The question addressed here is what strain along a shortest lattice vector under uniaxial stress gives As2Se3 (single layer) a minimum direct gap of 0.90 eV, to within 0.01 eV. Each step is a calculation with PBEsol, carried out in VASP. The available settings are limited to -2.4, -1.2, 0, +1.2 and +2.4 %.

The first run, at 0 %, gives 0.84 eV. The value is below the target. With only one point the direction is unclear, so -2.4 % is tried next, giving 0.95 eV.

The last two runs, joined by a straight line, point to about -1.3 %. Taking the nearest available setting, -1.2 %, gives 0.90 eV. The result falls within the tolerance, which completes the search.